### Results of the electron affinity search over films with (110) faces that contain selenium

Which of the 10 films with (110) faces that contain selenium has an electron affinity of 1.898 eV, give or take 0.100 eV? I checked one candidate at a time with r2SCAN calculations in VASP 6.6.1. Earlier calculations already give the mean nearest-neighbour distance of every candidate, listed below.

\begin{tabular}{lrrr}
\hline
candidate & crystal structure & film & mean nearest-neighbour distance (Å) \\
\hline
SnSeS(110) & Imma & 10.6 Å & 2.57 \\
MgPb2Te2Se(110) & I4mm & 6.3 Å & 2.83 \\
Sr2SeS(110) & P4/mmm & 12.4 Å & 3.03 \\
GeSnSe2(110) & Cmc2\_1 & 12.5 Å & 2.61 \\
Cd2SeS(110) & – & 9 Å, S at the surface & 2.54 \\
Cd3SeS2(110) & Cmc2\_1 & 6.3 Å & 2.51 \\
Cd3TeSe2(110) & Cmc2\_1 & 4.3 Å & 2.62 \\
SrSe(110) & rock salt & 8.8 Å & 3.02 \\
RhPSe(110) & P2\_13 & 8.2 Å & 2.29 \\
CaSe(110) & rock salt & 12.5 Å & 2.89 \\
\hline
\end{tabular}

To choose, I relied on what earlier results show for films with (110) faces that contain selenium: where the mean nearest-neighbour distance is larger, the electron affinity is mostly smaller.

First up was MgPb2Te2Se(110), with a result of 3.715 eV. The value was above the target. Going to a larger mean nearest-neighbour distance meant Sr2SeS(110), at 3.03 Å, which gave 1.927 eV. That puts it within the tolerance, so I stopped the search with this crystal.